For WMoO6 (P4mm), we look for the biaxial strain in the (001) plane that gives a density of 5.59 g/cm³ within 0.01 g/cm³. Each run is a calculation with PET-MAD-S 1.6 in UPET. Only the settings -3, -2, -1 and 0 % can be used in the calculations.

We begin at 0 % and obtain 5.55 g/cm³. The value obtained so far is too low. Since stretching a crystal usually lowers its density, the next run uses −2 %, which gives 5.62 g/cm³. A straight line through the last two runs reaches the target at about −1.1 %. The nearest available setting is −1 %, which gives 5.59 g/cm³. This result lies within the tolerance of the target, and the search ends here.